Matching a desired maximum zone-centre phonon frequency without LO shift within a set of crystals of two elements

Which of 12 crystals of two elements has a maximum zone-centre phonon frequency without LO shift of 290.3 cm⁻¹, within 10.0 cm⁻¹? We answer this by calculating candidates one by one with LDA in VASP.

Below we list the mean atomic mass of all candidates, which is already known.

```
candidate    structure  mean atomic mass (u)
CdS        zinc blende                    72
Al2O3             R-3c                    20
WSi2            P6_422                    80
VN           rock salt                    32
AlCo         CsCl type                    43
NbN             I4_1md                    53
ZnNi         CsCl type                    62
CoRh              Pmmn                    81
TlAg            P4/mmm                   156
Al2Cd        CdI2 type                    55
FeNi3       Cu3Au type                    58
FeS2              Pnnm                    40
```

In earlier results for crystals of two elements, the mean atomic mass and the maximum zone-centre phonon frequency without LO shift mostly move in opposite directions, those with a higher mean atomic mass having a lower maximum zone-centre phonon frequency without LO shift. We follow this trend in choosing.

For Al2O3, the first candidate, the result is 754.5 cm⁻¹. The result is too high. Following the rule of thumb, we pick CoRh, which has a higher mean atomic mass of 81 u, and obtain 289.4 cm⁻¹. This is the crystal that was sought, so the search ends here.